Of 8 crystals of space group Fm-3m that contain iron, one with a density of 8.3 g/cm³, within 0.3 g/cm³, is sought. Each candidate is calculated in turn with PBE in GPAW.

The mean atomic mass of each candidate is already known:

```
candidate	mean atomic mass (u)
Mg2FeH6	12
La2CrFeO6	48
Fe3Ge	60
TaFePb2O6	75
FeCu2H6	21
Li6FeCl8	25
GaFe3	59
TaFe3	87
```

The choice is guided by earlier results for crystals of space group Fm-3m that contain iron, in which those with a higher mean atomic mass mostly also have a higher density. First candidate: TaFePb2O6, with a density of 9.4 g/cm³. Too high, so a crystal with a lower mean atomic mass is next: Fe3Ge, with mean atomic mass 60 u. It gives 8.4 g/cm³. The result matches the target 8.3 g/cm³, so this is the crystal looked for. The search stops after two runs.